Pressure as a control on the density of Y (hcp)

We ask at which pressure the density of Y (hcp) reaches 8.94 g/cm³, within 0.30 g/cm³, and answer this with calculations using r2SCAN in the unnamed code. Runs are available at -2, -1, 0, 3, 7, 15, 50, 75 and 100 GPa and at no other settings.

Starting at 0 GPa, we find 4.41 g/cm³. The current result is too low, and pressure raises the density. The next run therefore uses 7 GPa and yields 5.08 g/cm³.

From the last two runs, a linear estimate gives about 47.3 GPa. The nearest setting we can use is 50 GPa, which yields 7.83 g/cm³. The linear estimate from the last two runs points to about 67.4 GPa. We run the nearest available setting, 75 GPa, and obtain 9.01 g/cm³. With this result inside the tolerance, the search concludes.

All of these runs appear in the following table, in the order in which they were carried out.

```
pressure (GPa)  density (g/cm³)
0                          4.41
7                          5.08
50                         7.83
75                         9.01
```